# Selecting among films with (0001) faces by surface energy

The aim here is to find which of 15 films with (0001) faces has a surface energy of 0.96 J/m² within 0.07 J/m², calculating the surface energy with PET-OMAD-S in UPET 0.3.1 for one candidate at a time.

The following table gathers the mean nearest-neighbour distance of the candidates, taken from earlier calculations.

\begin{tabular}{lrrr}
\hline
candidate & crystal structure & film & mean nearest-neighbour distance (Å) \\
\hline
Li3Ag(0001) & P6\_3/mmc & 7.0 Å & 2.7660 \\
Cu(0001) & P6\_3/mmc & 18.7 Å & 2.5150 \\
Sb(0001) & R-3m & 11.0 Å & 2.9108 \\
MgNiO3(0001) & R-3 & 18.0 Å & 1.8872 \\
MoSi2(0001) & P6\_222 & 13.1 Å & 2.5000 \\
Rh3Mo(0001) & P6\_3/mmc & 4.4 Å & 2.5009 \\
NaMo3Se3(0001) & P6\_3/m & 6.8 Å & 2.6188 \\
Pt2Si3(0001) & P6\_3/mmc & 12.0 Å & 2.4220 \\
Zr3Al(0001) & P6\_3/mmc & 5.0 Å & 2.8823 \\
Ag(0001) & R-3m & 7.0 Å & 2.8528 \\
Rb3Sb(0001) & P6\_3/mmc & 11.1 Å & 3.6764 \\
ZnPd3(0001) & P6\_3/mmc & 9.0 Å & 2.6714 \\
K(0001) & hcp & 7.8 Å & 4.6276 \\
ScSn3(0001) & P6\_3/mmc & 8.4 Å & 3.0461 \\
Pb(0001) & hcp & 5.8 Å & 3.2914 \\
\hline
\end{tabular}

Among films with (0001) faces, a larger mean nearest-neighbour distance has mostly gone along with a lower surface energy in earlier results, which served as a guide in this search.

For MoSi2(0001), the first candidate, the calculated surface energy is 1.88 J/m². Since the result lies above the target, the next candidate has a larger mean nearest-neighbour distance. It is ScSn3(0001), at 3.0461 Å, and it gives 0.37 J/m². A straight line through the last two results puts the target at a mean nearest-neighbour distance of about 2.8327 Å. Of the candidates left, Ag(0001) comes nearest, at 2.8528 Å, and it gives 0.99 J/m². The value is close enough to 0.96 J/m² to identify this crystal as the one sought, after three runs.